### Searching crystals of space group Pmmm for a given Young's modulus

Target: a Young's modulus of 291.2 GPa, within 5.0 GPa. Candidates: 12 crystals of space group Pmmm. Method: rigid-ion Morse in LAMMPS 22 Jul 2025, one calculation at a time. The table lists the mean nearest-neighbour distance of each candidate. The values come from earlier calculations.

```
candidate,mean nearest-neighbour distance (Å)
BaSrZrTiO6,2.1619
TiSiO4,1.8595
Zr3GeO8,2.0084
Si3SnO8,1.8245
ZrSiGeSnO8,1.9108
Ti2SiSnO8,1.9020
ZrSiGe2O8,1.8762
TiGeO4,1.9125
ZrGeO4,1.9564
BaSrZrSnO6,2.2259
BaSrTiSnO6,2.1544
SiGeO4,1.8434
```

In crystals of space group Pmmm, the Young's modulus is mostly lower where the mean nearest-neighbour distance is larger. Earlier results show this, and we use it to choose.

The search begins with TiSiO4, whose Young's modulus is 331.4 GPa.

Since the result is too high, the next candidate has a larger mean nearest-neighbour distance. This is ZrGeO4, with 1.9564 Å. Its result: 317.5 GPa.

Draw a straight line through the last two results. The target falls at a mean nearest-neighbour distance of roughly 2.1397 Å. Next: BaSrTiSnO6, with 2.1544 Å. It gives 229.2 GPa.

A straight line through the last two results puts the target at a mean nearest-neighbour distance of about 2.0154 Å. Of the candidates left, Zr3GeO8 comes nearest, at 2.0084 Å. It gives 292.4 GPa.

The result is within the tolerance. The search ends with this crystal.